Which of 12 crystals that contain ruthenium has a degree of spin polarisation near the Fermi level of 59.53 %, within 2.00 %? To answer this, candidates are calculated one after another using r2SCAN in VASP 6.6.1. The search is guided by the mean atomic mass, which is already known for all candidates:

| candidate | structure | mean atomic mass (u) |
|---|---|---|
| KLaRu2O6 | I-42m | 48 |
| CuRu2Sn | Heusler | 96 |
| CoRuSiGe | Pmn2_1 | 65 |
| Sr2NbRuO6 | P4/mmm | 47 |
| CoRu | CsCl type | 80 |
| ScRuBi2O6 | P4/mmm | 66 |
| LiLaRu2O6 | Imm2 | 44 |
| Sr2TaRuO6 | P4/mmm | 55 |
| SrCaRu2O6 | P4/mmm | 43 |
| La2ScRuO6 | I4/m | 52 |
| Co3RuSi3Ge | R3 | 54 |
| CoPdPtRu | Pmmm | 115 |

Among crystals that contain ruthenium, a higher mean atomic mass has mostly gone with a lower degree of spin polarisation near the Fermi level in earlier results. This trend is used to choose which candidate to try.

Sr2NbRuO6 is taken first, and its degree of spin polarisation near the Fermi level is 79.63 %. With the value above the target, a candidate with a higher mean atomic mass is needed, and CoRuSiGe (65 u) gives 59.38 %. This is the crystal that was sought, and the search ends here.